# Finding a crystal with a target formation energy among crystals that contain magnesium

We look for a crystal among 16 crystals that contain magnesium with a formation energy of −0.6593 eV/atom, to within 0.0800 eV/atom. Each candidate is calculated separately, using PBE in Quantum ESPRESSO. Each candidate's mean atomic mass is known in advance. The values are:

```
candidate    structure  mean atomic mass (u)
Mg2ZnCdO4          R3m                 36.30
MgCuPBr           Pmm2                 49.68
MgNi3C           Pm-3m                 42.48
Mg6AsP2Br3         R32                 43.53
MgO2          fluorite                 18.77
MgPbSeS         P4/mmm                 85.63
MgZn2Cd3O6          Cm                 49.02
MgZnSiGeO6          R3                 28.64
Mg2TeS           P-4m2                 52.07
MgZnCdHgSe4         Pm                 89.82
Cs2MgTiBr6       P-3m1                 81.74
MgHgSe2         P6_3mc                 95.71
Mg3HgS4           P3m1                 50.22
Rb2CaMgF6        Fm-3m                 34.93
Mg2ZnCdAgAu      P-6m2                 88.54
Mg5Zn2O7        I4/mmm                 26.02
```

For crystals that contain magnesium, earlier results suggest that the formation energy is mostly higher when the mean atomic mass is higher. The choice of candidates follows this trend.

First up is MgZn2Cd3O6, with a result of −1.3812 eV/atom. The result is below the target. We move to a crystal with a higher mean atomic mass, Cs2MgTiBr6 at 81.74 u, and obtain −1.6095 eV/atom. Here the rule of thumb fails: the result for Cs2MgTiBr6 lies further from the target. The mean atomic mass is only part of the picture, and the search continues. Since the value is too low, we pick MgHgSe2, whose mean atomic mass is higher at 95.71 u. The calculation gives −0.7071 eV/atom. That settles it after three runs: this crystal is the one we were looking for.